# Locating a given mean nearest-neighbour distance among crystals of space group Pmmm

Among 12 crystals of space group Pmmm, a crystal with a mean nearest-neighbour distance of 2.251 Å, to within 0.020 Å, was sought. Candidates were calculated one after another with PET-OMat-S, using UPET. The mean atomic mass of each candidate was already known and is listed in the following table.

<table>
<tr><th>candidate</th><th>mean atomic mass (u)</th></tr>
<tr><td>ZrHfSi2</td><td>81.47</td></tr>
<tr><td>Sc2ZrAs2Se2</td><td>69.85</td></tr>
<tr><td>CoNiPd2</td><td>82.62</td></tr>
<tr><td>Zr5CrN6</td><td>49.35</td></tr>
<tr><td>Pb2TeS</td><td>143.51</td></tr>
<tr><td>ZrAlB4</td><td>26.91</td></tr>
<tr><td>TaNbV2Si4</td><td>61.01</td></tr>
<tr><td>MnFe2Ni7Pt2</td><td>80.64</td></tr>
<tr><td>Fe2Ni4PdIr</td><td>80.64</td></tr>
<tr><td>CsKPdBr4</td><td>85.43</td></tr>
<tr><td>NbW2Mo</td><td>139.13</td></tr>
<tr><td>AlIrWMo</td><td>124.75</td></tr>
</table>

In earlier results for crystals of space group Pmmm, crystals whose mean atomic mass was higher mostly also had a larger mean nearest-neighbour distance. Candidates were chosen with this in mind.

1. The search began with Pb2TeS, which gave a mean nearest-neighbour distance of 3.072 Å.
2. To lower the result, a candidate with a lower mean atomic mass was selected, namely Zr5CrN6 (49.35 u). It gave 2.237 Å.

The crystal was therefore the one sought, and the search concluded.